Lattice parameter b of Hf3SiO8 (P2/m) as a function of pressure

We want to know the pressure at which Hf3SiO8 (P2/m) has a lattice parameter b of 3.0785 Å, to within 0.0020 Å. The runs below were done with PBEsol in Quantum ESPRESSO. Calculations are available only at the following settings: 0, 4, 8 and 12 GPa.

We start at 0 GPa, which gives 3.1171 Å. The value so far is too high. Since pressure usually shortens the lattice parameters, the next run moves to 8 GPa, which gives 3.0909 Å. A straight line through the last two runs reaches the target at about 11.8 GPa. The nearest setting available is 12 GPa, which gives 3.0783 Å. The target is reached at 12 GPa, where the value is 3.0783 Å. That took three runs altogether.